Which strain along [010] under uniaxial stress brings the density of In4As2PN (Pm) to 5.556 g/cm³? We accept anything within 0.005 g/cm³. To find out, we run GFN1-xTB in tblite. The catch is that runs exist for -2.4, -1.2, 0, +1.2 and +2.4 % and for nothing in between.

We start at 0 %. The result is 5.576 g/cm³.
The value came out too high. What we know is that stretching a crystal usually lowers its density. So +2.4 % is the sensible next step. It gives 5.535 g/cm³.
The last two runs define a straight line. That line reaches the target around +1.2 %. So we go to +1.2 %, which gives 5.553 g/cm³.
This is close enough to 5.556 g/cm³. We are done, after three runs.